## Finding a suitable maximum atomic spin moment among crystals that contain palladium

Using WC in FLEUR, we calculate the maximum atomic spin moment of 13 crystals that contain palladium one at a time until one reaches 0.730 μB, within 0.100 μB. The crystal structures entering these calculations had been relaxed with PBEsol in a prior step.

For each candidate, the table below lists the density of states near the Fermi level obtained in earlier calculations.

| candidate | structure | DOS within 0.2 eV of the Fermi level (states/eV per atom) |
|---|---|---|
| MnCoNiPd | Pmm2 | 0.86 |
| Ni2Pd | Immm | 1.60 |
| MnCo2Pd5 | Cmmm | 0.94 |
| MnFe2Pd5Pt2 | P4mm | 1.00 |
| Fe2PdPt | C2/m | 0.82 |
| Mn2PdPt | C2/m | 0.93 |
| Co4PdPt2Ru | P2/m | 1.30 |
| Co2Pd | Immm | 1.10 |
| Fe3Pd | Cu3Au type | 1.11 |
| Ni2PdPt | C2/m | 1.47 |
| CoPd3Ge2 | Amm2 | 0.91 |
| CoNi6Pd | P4/mmm | 1.36 |
| Fe2PdRu | P4/mmm | 1.57 |

The choice of candidates is guided by earlier results for crystals that contain palladium, in which a higher density of states near the Fermi level usually came with a smaller maximum atomic spin moment.

For Fe2PdPt, the first candidate, the calculated maximum atomic spin moment is 2.885 μB. Being above the target, this result leads us to CoNi6Pd, which has a higher density of states near the Fermi level of 1.36 states/eV per atom. The calculation returns 1.803 μB. Since the value is too high, we move to a crystal with a higher density of states near the Fermi level, namely Ni2Pd at 1.60 states/eV per atom. Its result is 0.733 μB. That crystal meets the target within the tolerance, so the search concludes here, having taken three runs.